11 crystals of space group R3m that contain sulfur. Looking for a shear modulus of 18.47 GPa (within 2.00 GPa). One calculation per candidate, r2SCAN in the unnamed code. Known from earlier runs: the formation energy of each candidate. See the table.

| candidate | formation energy (eV/atom) |
|---|---|
| Sn4Te3S5 | -0.3318 |
| Sn4Se3S5 | -0.4753 |
| Cd3HgTe3S | -0.4977 |
| ZnBe3SeS3 | -1.0461 |
| Be3CdSeS3 | -0.9388 |
| Cu3AgSO | -0.3099 |
| MgGaInS4 | -0.9555 |
| ZnBe3Te2S2 | -0.7144 |
| Sn4TeSeS6 | -0.4375 |
| ZnS | -0.9970 |
| NbVCS | -0.8621 |

For crystals of space group R3m that contain sulfur, a higher formation energy mostly goes with a lower shear modulus. That is from earlier results. We use it to pick the next candidate.

First candidate: Sn4TeSeS6. Shear modulus: 26.02 GPa.

The value is too high. With a higher formation energy of -0.3318 eV/atom, Sn4Te3S5 is next and gives 18.06 GPa.

This is the one. We stop here.